### Finding a crystal with a chosen maximum gap near the Fermi level among cadmium-doped crystals that contain nitrogen

We look for a crystal with a maximum gap near the Fermi level of 0.875 eV, give or take 0.090 eV, among 10 cadmium-doped crystals that contain nitrogen. The calculations use PBEsol in the unnamed plane-wave code and are done for one candidate at a time.

The table below lists the change in volume per atom for each candidate, taken from earlier calculations.

```
candidate,crystal structure,defect,change in volume (%)
AlGa3In4N8,Cm,"Cd-doped, cell of 32 atoms",0.00
YSc2Ga2N5,R-3m,"Cd-doped, cell of 30 atoms",2.22
MgGa2SiN4,I-42m,"Cd-doped, cell of 40 atoms",1.83
GaAlN2,Cm,"Cd-doped, cell of 36 atoms",2.41
Ga2InN3,Cm,"Cd-doped, cell of 24 atoms",0.01
Al2GaB2N5,R3m,"Cd-doped, cell of 40 atoms",1.68
Si2N2O,Cmc2_1,"Cd-doped, cell of 40 atoms",2.60
CuBC4N4,P-43m,"Cd-doped, cell of 40 atoms",4.01
Zn2GaNO2,Cmc2_1,"Cd-doped, cell of 36 atoms",1.95
AlAsN2O,Cc,"Cd-doped, cell of 30 atoms",3.02
```

Earlier calculations on cadmium-doped crystals that contain nitrogen show that the maximum gap near the Fermi level mostly increases with the change in volume per atom. This rule, which we apply only to cadmium-doped crystals that contain nitrogen, guides the choice.

We start with Cd-doped GaAlN2. The calculation gives 2.290 eV.

Since the value is too high, we look for a smaller change in volume per atom. Cd-doped Al2GaB2N5, at 1.68 %, gives 2.062 eV.

We are above the target, so we move to Cd-doped Ga2InN3, with a smaller change in volume per atom of 0.01 %. Its result is 0.552 eV.

The last step is to compare the remaining candidates with the range the search now calls for. By the search rule and the results so far, a change in volume per atom between 0.01 % and 1.68 % is needed to reach 0.875 eV. None of the untried candidates has one. With three runs made in total, the search ends, and the closest result belongs to Cd-doped Ga2InN3, with 0.552 eV.